# Adjusting the biaxial strain in the (001) plane to set the in-plane stress of Pb2SeS (P4/mmm)

We seek the biaxial strain in the (001) plane at which Pb2SeS (P4/mmm) has an in-plane stress of -4.1 GPa, to within 0.4 GPa, and determine it with SCAN calculations in GPAW 26.7.0. We are restricted to the settings -2.4, -1.2, +1.2 and +2.4 %, since these are the only ones for which calculations can be run.

A first calculation at +1.2 % yields 1.6 GPa. The value so far is too high. Since more stretching needs more tensile stress, the next setting lies on the side that corrects this, and it is -2.4 %. It gives -4.1 GPa. This is close enough to the target, and no further run is needed.